Finding the pressure that gives InCuO2 (P4mm) a chosen Fermi velocity

Problem: find the pressure for which the calculated Fermi velocity of InCuO2 (P4mm) lies within 0.05 ×10⁵ m/s of 6.14 ×10⁵ m/s. Method: PBEsol, in VASP. Only the following settings are available for runs: 0, 3, 9 and 12 GPa.

The first run, at 0 GPa, gives 5.71 ×10⁵ m/s. An initial calculation at the limit of the range gave a value below the target. Only settings in one direction are therefore left, and 9 GPa follows with 6.48 ×10⁵ m/s.

The linear estimate from the last two runs is about 5.0 GPa. The nearest setting we can use is 3 GPa, and it yields 6.15 ×10⁵ m/s. We have reached the target of 6.14 ×10⁵ m/s within the tolerance, which ends the search.

The following table gathers each run mentioned above, arranged in the order in which it was made.

```
pressure (GPa),mean Fermi velocity (×10⁵ m/s)
0,5.71
9,6.48
3,6.15
```